We want to find the biaxial strain in the (0001) plane at which the in-plane stress of MoSnS4 (P-6m2) reaches 5.20 GPa, within 0.60 GPa. We answer this with calculations using rev-vdW-DF2 in VASP. Only the following settings are possible for the runs: -2.4, -1.2, +1.2 and +2.4 %.

The first run is at +1.2 %. It gives 2.58 GPa. The result was too low, so the setting had to change. From physics, more stretching needs more tensile stress. This points to +2.4 %, which gave 4.94 GPa. This is within the tolerance of the target, so the search ends.